Search over share of N replaced by C for a wanted distance to the site's neighbours of Sc3InN4 (I4/mmm)

Sought: the share of N replaced by C at which Sc3InN4 (I4/mmm) has a distance to the site's neighbours of 2.2722 Å, within 0.0020 Å. Calculations with MACE-MPA-0+D3(BJ) in MACE. Only the settings 0, 6.25, 12.5 and 25 % are available for runs.

The first run, at 12.5 %, gives 2.2823 Å. Too high. One run does not show which way to go, so a second run at 25 %: 2.2986 Å. A straight line through the last two results points to about 4.8 %. The nearest setting, 6.25 %, gives 2.2721 Å. That matches 2.2722 Å within tolerance, and the search stops here, after three runs.

Runs in chronological order:

| share replaced (%) | mean distance to neighbours (Å) |
|---|---|
| 12.5 | 2.2823 |
| 25 | 2.2986 |
| 6.25 | 2.2721 |